Using HSE06@PBE in GPAW, we search for the pressure that gives AlInAsP (Pmm2) a minimum direct gap of 1.63 eV, within 0.01 eV. Before these calculations, the structures were relaxed with a different method, PBE. The settings available for the runs were 0, 0.5, 1 and 1.5 GPa, and no others.

At 1 GPa, the first calculation gives 1.68 eV.

The value is above the target. With only one run we cannot tell which direction helps, so we try 0 GPa as well, which gives 1.57 eV.

A linear estimate from the last two runs puts the target near 0.55 GPa, so we run at 0.5 GPa, the closest setting available, and get 1.63 eV.

That is close enough to the target of 1.63 eV, and the search stops after three runs.